The question considered is which of 10 crystals that contain titanium reaches a mean nearest-neighbour distance of 2.734 Å, with a tolerance of 0.020 Å. The mean nearest-neighbour distance is computed candidate by candidate, with PBE in CP2K 2026.2.

The candidates and their known mean atomic mass are as follows.

\begin{tabular}{lrr}
\hline
candidate & structure & mean atomic mass (u) \\
\hline
HfTi2NbSi8 & Amm2 & 49.3 \\
TiMo & R-3m & 71.9 \\
TiPtSi & half-Heusler & 90.3 \\
Ti2PBr & P-6m2 & 51.7 \\
TiMo & CsCl type & 71.9 \\
TiMo2 & CdI2 type & 79.9 \\
ZrTiS4 & P4/nbm & 44.6 \\
Zr2HfTiO8 & P1 & 44.7 \\
TiNbC2 & P4/mmm & 41.2 \\
TiMo3 & R-3m & 83.9 \\
\hline
\end{tabular}

The choice of candidate is guided by earlier results for crystals that contain titanium: where the mean atomic mass is higher, the mean nearest-neighbour distance is mostly larger as well. The first candidate is TiMo2, with a mean nearest-neighbour distance of 2.712 Å. Too low, so the search moves to a higher mean atomic mass. TiMo3, with 83.9 u, gives 2.726 Å. This value lies within the tolerance, which identifies the crystal sought. The search stops after two runs.